A sequence of runs with rSCAN in VASP is carried out to identify the pressure at which the density of CrSi2 (P6_222) equals 5.243 g/cm³ within 0.007 g/cm³. The settings considered here are restricted to 0, 1.5, 3 and 4.5 GPa.

A first calculation at 0 GPa gives 5.154 g/cm³. It is known that pressure raises the density. With the current value too low, the calculation was therefore repeated at 1.5 GPa, which yielded 5.190 g/cm³. The change was in the correct direction but insufficient. A run further on, at 3 GPa, yields 5.224 g/cm³. A straight line through the last two runs reaches the target at about 3.8 GPa. The nearest available setting, 4.5 GPa, gives 5.258 g/cm³. The search therefore ends without a suitable setting. Although 5.243 g/cm³ is bracketed by the results for 3 GPa and 4.5 GPa, neither is close enough. 4.5 GPa comes nearest, giving 5.258 g/cm³. By linear interpolation, the target would be reached at about 3.8 GPa.